For CdSe (zinc blende), we search for the share of Se replaced by S that brings the band gap to 2.13 eV. A result within 0.03 eV counts as a match. The method is PBE0, and the program is VASP. The structures used here come from an earlier relaxation with PBE. The runs are limited to 0, 25, 50, 75 and 100 %.

The first result, at 75 %, is 2.59 eV.

The value is too high. With only one run, we do not know which direction helps. We try 25 % next and get 2.27 eV.

The last two runs give a linear estimate of about 3 %. The nearest available setting is 0 %. It gives 2.14 eV.

This is within the tolerance of the target, so the search ends.